Finding the pressure that gives La2MnNiS6 (Fm-3m) a chosen mean nearest-neighbour distance

The aim is a mean nearest-neighbour distance of 2.3805 Å for La2MnNiS6 (Fm-3m), within 0.0030 Å, and the setting to vary is the pressure. Each run is a PBEsol calculation in VASP. I can only run the calculation at 0, 2.5, 5 and 7.5 GPa, so I will restrict the search to these settings.

To start, I take 0 GPa and get 2.4335 Å. I have a value that is too high. Because pressure usually brings the atoms closer together, the next setting to try is 2.5 GPa, and it yields 2.4146 Å. The linear estimate from the last two runs is about 7.0 GPa. The nearest setting I can use is 7.5 GPa, and there I obtain 2.3820 Å. This is near enough to 2.3805 Å, and the search is finished.